Search among crystals of three elements for a set maximum zone-centre phonon frequency without LO shift

Which of 11 crystals of three elements has a maximum zone-centre phonon frequency without LO shift of 556.25 cm⁻¹, within 30.00 cm⁻¹? We calculate the maximum zone-centre phonon frequency without LO shift one candidate at a time with GFN1-xTB in tblite 0.8.0. Earlier calculations already provide the mean nearest-neighbour distance for every candidate, listed here.

```
candidate  structure  mean nearest-neighbour distance (Å)
B3SbN4          Pmm2                               1.4588
Ge5Sn4Pb         R3m                               2.5959
InB5P6         P-62m                               1.9439
HfSi5N8           Pm                               1.7722
In5SbAs4       I-4m2                               2.6580
B3As2P          Imm2                               2.0040
Si6SnPb        P-42m                               2.4823
Si8GeC          Imm2                               2.3076
Si8Ge3Sn        P3m1                               2.4434
Ti3MoC4       I4/mmm                               2.1295
In4SbP3           Cm                               2.6024
```

Earlier results for crystals of three elements show that those with a larger mean nearest-neighbour distance mostly have a lower maximum zone-centre phonon frequency without LO shift. This guides the choice of candidates. The first candidate is In5SbAs4, and its maximum zone-centre phonon frequency without LO shift comes out as 233.29 cm⁻¹. Since the value is below the target, we turn to Si8Ge3Sn, with a smaller mean nearest-neighbour distance of 2.4434 Å. It returns 450.74 cm⁻¹. A straight line through the last two results puts the target at a mean nearest-neighbour distance of about 2.3393 Å. Of the remaining candidates, Si8GeC comes nearest (2.3076 Å), and it gives 492.42 cm⁻¹. A linear estimate from the last two results gives a mean nearest-neighbour distance of about 2.0996 Å. The closest remaining candidate is Ti3MoC4, at 2.1295 Å, which yields 554.71 cm⁻¹. The result is close enough to 556.25 cm⁻¹, and this crystal completes the search.